### A worked search: the formation energy of crystals that contain gallium

In this example we had 12 crystals that contain gallium and wanted to find one with a formation energy of -0.198 eV/atom, within 0.040 eV/atom. We calculated the formation energy with rSCAN in VASP, one candidate at a time. The following table shows the volume per atom for each candidate, taken from earlier calculations.

| candidate | volume per atom (Å³) |
|---|---|
| GaAs (zinc blende) | 22.709 |
| Ga3SbAs2 (P3m1) | 24.826 |
| Al3GaAs2P2 (R3m) | 21.584 |
| Al2GaInSb4 (R3m) | 30.774 |
| ScAlGa2N4 (Pm) | 11.852 |
| Ga3InN4 (P3m1) | 12.415 |
| LiGaSe2 (I-42d) | 23.300 |
| LiGaAg2 (Heusler) | 15.626 |
| Al3GaP4 (P-43m) | 20.382 |
| AlGaAg2O4 (C2/m) | 10.866 |
| Ga2TeS (P4/mmm) | 21.856 |
| Ga3As2P (P3m1) | 21.906 |

From earlier results we knew that, for crystals that contain gallium, the formation energy mostly rose with the volume per atom. So when we needed a higher formation energy, we looked at candidates with a larger volume per atom. We started with ScAlGa2N4. Its formation energy was -1.195 eV/atom. Too low. We moved to a crystal with a larger volume per atom and chose Ga3SbAs2, at 24.826 Å³. Its result was -0.350 eV/atom. The last value was too low, so we looked for a larger volume per atom. With 30.774 Å³, Al2GaInSb4 fit, and it gave -0.237 eV/atom. Its result fell within the tolerance of the target, and we ended the search after three runs.